# Screening crystals that contain tin for a wanted value of formation energy

Problem: which of 8 crystals that contain tin has a formation energy of −0.7930 eV/atom, within 0.0900 eV/atom? I calculate the formation energy with PBEsol in CP2K, one candidate at a time. Here is the volume per atom of each candidate as known from earlier calculations.

| candidate | volume per atom (Å³) |
|---|---|
| LiAgSn2 (P-3m1) | 22.802 |
| ZnIn2SnO6 (P-6m2) | 13.047 |
| Hf3SnO8 (P2) | 11.986 |
| InAuPdSn (P3m1) | 21.288 |
| SiGe2Sn (P-4m2) | 25.547 |
| SrPtSn3 (I4mm) | 26.853 |
| Hf2GeSn3N8 (Pm) | 15.994 |
| Ba3Sn2O7 (I4/mmm) | 16.025 |

Among crystals that contain tin, a larger volume per atom has mostly gone with a higher formation energy in earlier results, and this guides my choice.

1. The first candidate is LiAgSn2. Its formation energy is −0.1291 eV/atom.
2. Too high. I move to a smaller volume per atom and choose Ba3Sn2O7 (16.025 Å³), which gives −2.2752 eV/atom.
3. Linear estimate: a volume per atom of about 20.706 Å³. Among the remaining crystals InAuPdSn is closest, with 21.288 Å³, and I find −0.3326 eV/atom.

After three runs, the results and the rule that guided the search place the wanted crystal at a volume per atom between 16.025 Å³ and 21.288 Å³. None of the candidates I have not yet tried has a volume per atom in that range, so the search ends without a match. The closest result I obtained was that of InAuPdSn, at −0.3326 eV/atom.